The band gap of MgGa4CdO8 (F-43m) depends on the share of Ga replaced by Al. Using PBEsol in VASP 6.6.1, we search for the setting that brings it to 2.7 eV, within 0.1 eV. Calculations can be carried out only at the following settings: 0, 25, 50, 75 and 100 %.

At 0 %, the calculation yields 2.3 eV.

An extreme setting was tried first. Its result falls short of the target, which leaves settings on one side only. Next: 25 %, with 2.5 eV.

A linear estimate from the last two runs places the target near 50 %. We therefore run at 50 %, the closest setting available, and obtain 2.8 eV.

Since this is within the tolerance, the search is complete.